This search finds the strain along [0001] under uniaxial stress for which the band gap of GdGa3O6 (R3) equals 4.955 eV within 0.004 eV. Calculations: RS-DDH, VASP 6.6.1. Geometries were taken from an earlier relaxation with PBEsol. We can only run the calculations at -2.4, -1.2, 0, +1.2 and +2.4 %.

Starting at 0 % yields 4.917 eV. This is too low. One run does not show which way to go, so we try +2.4 %. It gives 4.803 eV. A linear estimate from the last two runs points to about -0.8 %. We run the nearest setting, -1.2 %, and get 4.947 eV. The value moved toward the target but stopped short. At -2.4 %, further on, it is 4.956 eV. This is within the tolerance, so the search ends. For exactly 4.955 eV, interpolation gives about -2.27 %.